This section looks for one among 11 crystals of space group P4mm with a mean nearest-neighbour distance of 2.543 Å, within 0.020 Å. Candidates are calculated one at a time with PBEsol in Quantum ESPRESSO 7.5.

The table lists each candidate with its mean atomic mass, which is already known.

```
candidate,mean atomic mass (u)
Co2Pd2IrSi5,66.3
TaNbCo3Ru3,94.2
CsNbO3,54.8
BaTiSe3,84.4
TiTaCo3Ru3,88.6
ScAl2GaN4,28.1
Mg2ZnCdS4,44.3
Ru4BiP,107.4
Ba2Sr2Zr3HfO12,54.7
Fe2Co3Ni3,58.1
Hf2SnPb3O9,82.8
```

Earlier work on crystals of space group P4mm gives a rule. A higher mean atomic mass mostly means a larger mean nearest-neighbour distance. The search follows this rule.

The first candidate is TaNbCo3Ru3. Its mean nearest-neighbour distance comes out as 2.581 Å. The result is too high. The next candidate is TiTaCo3Ru3, with a lower mean atomic mass of 88.6 u. It gives 2.562 Å. So this crystal meets the target of 2.543 Å. The search stops.